Task: find the strain along [100] under uniaxial stress at which the density of MnCoNi2 (Pmmm) reaches 9.137 g/cm³, within 0.009 g/cm³. Calculations with PBEsol in VASP answer this. Calculations can be set up at -3.6, -2.4, -1.2 and 0 % and at no other settings.

The first run, at 0 %, gives 9.013 g/cm³. Stretching a crystal usually lowers its density. As the value is too low, −2.4 % is the next setting to try. It gives 9.132 g/cm³. That meets the target within the tolerance. The search stops here after two runs.